**The maximum zone-centre phonon frequency without LO shift of Zn3CdTe3Se (P3m1) as a function of pressure: locating a target value**

The aim here is to find the pressure at which the maximum zone-centre phonon frequency without LO shift of Zn3CdTe3Se (P3m1) comes to 319.9 cm⁻¹, within 1.0 cm⁻¹. Each step is a Stillinger-Weber calculation run in LAMMPS. Since calculations could be done at 0, 1.5, 3 and 4.5 GPa only, the question must be answered among these values.

The first run, at 0 GPa, gives 298.9 cm⁻¹. Starting from the end of the range gave a value that was too low. That leaves settings on one side only. With 3 GPa the result is 313.5 cm⁻¹. Fitting a straight line to the last two runs puts the target at about 4.3 GPa. We take 4.5 GPa, as close as we can get, and find 319.5 cm⁻¹. That is close enough to 319.9 cm⁻¹, and the search stops after three runs.